Which of 11 films with (0001) faces that contain rhodium has a work function of 5.353 eV, within 0.030 eV? Candidates are calculated one by one, using PBEsol in VASP. Earlier calculations give the following values of mean nearest-neighbour distance for the candidates.

```
candidate       crystal structure                     film  mean nearest-neighbour distance (Å)
AlRh3(0001)              P6_3/mmc                    8.6 Å                                 2.61
Rh3Si2(0001)                    –  10 Å, Rh at the surface                                 2.39
CoRh2Si2(0001)                  –  10 Å, Co at the surface                                 2.35
Cu6RhSn(0001)                   –   8 Å, Rh at the surface                                 2.56
Co2Rh3(0001)                    –  11 Å, Co at the surface                                 2.53
Rh(0001)                        –  11 Å, Rh at the surface                                 2.64
NiRh2Si2(0001)                  –  10 Å, Ni at the surface                                 2.35
Rh3Ru2(0001)                    –  11 Å, Ru at the surface                                 2.61
PtRh2Si2(0001)                  –  10 Å, Pt at the surface                                 2.38
NiPtRh(0001)                    –  13 Å, Rh at the surface                                 2.54
CuRh(0001)                      –   8 Å, Rh at the surface                                 2.52
```

Earlier results for films with (0001) faces that contain rhodium show that those with a larger mean nearest-neighbour distance mostly have a larger work function. This guides the choice of candidates.

1. The first calculation, for AlRh3(0001), yields 4.871 eV.
2. This is below the target, so a crystal with a larger mean nearest-neighbour distance was chosen next: Rh(0001), whose mean nearest-neighbour distance is 2.64 Å. It gives 5.362 eV.

The result lies within tolerance of the target of 5.353 eV, so the search closes with this crystal.